**Matching a target ionisation energy within films with (11-20) faces**

The search covers 11 films with (11-20) faces. The goal is an ionisation energy of 7.0 eV within 0.1 eV, calculated for each candidate in turn with HSE06@PBE in GPAW. The crystal structures were relaxed with PBEsol before these calculations.

The table below lists the band gap of each candidate, taken from earlier calculations.

```
candidate,crystal structure,film,band gap (eV)
MgGeN2(11-20),R-3m,8.9 Å,1.77
AlInO3(11-20),R3m,4.9 Å,2.77
Cd4BiPCl2(11-20),–,"9 Å, Bi at the surface",1.35
Ca2SbBr(11-20),P-6m2,7.9 Å,1.82
RbKPtC2(11-20),–,"10 Å, Rb at the surface",1.58
Mg3P2(11-20),P-3m1,8.3 Å,1.62
MgZnO2(11-20),–,"8 Å, Zn at the surface",3.68
GeS(11-20),R3m,11.3 Å,1.24
Al2InAs3(11-20),P3m1,4.1 Å,2.46
MgZnSe2(11-20),–,"8 Å, Se at the surface",3.38
NaNbO3(11-20),R3c,11.0 Å,4.42
```

Earlier results for films with (11-20) faces show that a larger band gap mostly goes with a higher ionisation energy. We use this to choose the next candidate.

The search begins with Ca2SbBr(11-20). The calculation yields an ionisation energy of 4.2 eV. Since the value falls short of the target, MgZnO2(11-20) comes next, with a larger band gap of 3.68 eV. It gives 7.0 eV. That matches the target of 7.0 eV, and the search ends after two runs.